## Finding a crystal with a given band gap among crystals that contain silver

I wanted to find which of 8 crystals that contain silver has a band gap of 2.228 eV, within 0.090 eV, calculating the band gap for one candidate at a time with G0W0@PBEsol in VASP. The crystal structures were relaxed beforehand with PBEsol.

The candidates and their known mean atomic mass are as follows.

| candidate | structure | mean atomic mass (u) |
|---|---|---|
| LiAgCl2 | R-3m | 46.4 |
| GaAgSeS | I2_12_12_1 | 72.2 |
| AlAgO2 | P6_3/mmc | 41.7 |
| NaAgBr2 | P4/mmm | 72.7 |
| Rb2InAgF6 | Fm-3m | 50.8 |
| NaAgF2 | P4/mmm | 42.2 |
| NaAgCl2 | P4/mmm | 50.4 |
| AgCl | rock salt | 71.7 |

Among crystals that contain silver, earlier results indicate that a higher mean atomic mass usually comes with a smaller band gap. This tells me which candidate to try.

1. My first calculation was for LiAgCl2. It gave 4.356 eV.
2. The result is above the target. Next came NaAgBr2, with a higher mean atomic mass of 72.7 u, which gave 2.262 eV.

That matches the target of 2.228 eV within the tolerance, so this is the crystal I was after.